Among 15 crystals of space group I4/mmm, I want one whose shear modulus is 18.14 GPa, within 3.00 GPa. I run MACE-MPA-0 in MACE 0.3.16, one candidate after another. Earlier calculations give the mean nearest-neighbour distance of each candidate:

```
candidate      mean nearest-neighbour distance (Å)
Y2InSn5                                     3.3176
Ti2NbN3                                     2.0869
K5Sr2Bi3                                    3.6213
Ba4TiNbSn2O12                               2.2188
AgW4                                        2.7079
CsV2P2                                      2.6492
NbAl5Pt2                                    2.6315
Sr2WO4                                      2.1561
Al4Ga                                       2.8526
Ba2SrCaTi4O12                               2.1407
Ir2Si2Ge                                    2.4957
Na12I2BrClO4                                2.5381
Ti3Ru2                                      2.6482
MnNi4Cu3                                    2.5420
Mg2ZnCdO4                                   2.1674
```

I rely on a trend seen in earlier results for crystals of space group I4/mmm: a larger mean nearest-neighbour distance usually means a lower shear modulus.

1. Ti3Ru2 comes first. It gives 89.99 GPa.
2. The result is above the target, so the next pick has a larger mean nearest-neighbour distance. That is K5Sr2Bi3, with 3.6213 Å, and it gives 8.11 GPa.
3. Too low a result was obtained, and the next candidate, Y2InSn5, was picked for its smaller mean nearest-neighbour distance of 3.3176 Å. Its result is 19.82 GPa.

This is the crystal I was looking for.